## Exercise: the ionisation energy of Ga2InAs2P (P3m1) as a function of the thickness of a film with (11-20) faces

Suppose we need Ga2InAs2P (P3m1) with an ionisation energy of 5.05 eV, within 0.02 eV. Which thickness of a film with (11-20) faces achieves this? Calculations with PBE in the unnamed code will tell. Calculations are available only at the following settings: 4.1, 6.2, 8.2 and 10.3 Å.

We begin at 10.3 Å and obtain 4.99 eV.

Here the first result is too low, and it came from an extreme setting. That leaves settings on one side only. Taking 8.2 Å next, we obtain 5.05 eV.

We have reached the target of 5.05 eV within the tolerance, so we stop.